**Locating the biaxial strain in the (001) plane that yields a desired density for YAl2 (cubic Laves)**

The aim is a density of 3.920 g/cm³ (tolerance 0.006 g/cm³) for YAl2 (cubic Laves), to be reached by varying the biaxial strain in the (001) plane. Calculations use PBE in VASP 6.6.1. No setting other than -1, -0.5, 0, +0.5 and +1 % can be sampled.

A first calculation at 0 % returns 3.888 g/cm³.

-0.5 % is chosen next because the value is too low and stretching a crystal usually lowers its density. This run gives 3.920 g/cm³.

The result is close enough to the target of 3.920 g/cm³, so no further runs are needed.